This section looks at the effective hole mass of NaCNO (R3m). We look for the pressure where it equals 1.93 mₑ, within 0.02 mₑ. All runs use r2SCAN in GPAW. The runs are limited to 0, 2.5, 5 and 7.5 GPa.

We start at 5 GPa. The result is 2.02 mₑ. This is too high. One run does not show which way to go. So we make a second run at 7.5 GPa. It gives 1.92 mₑ. This is within the tolerance, and the search is finished.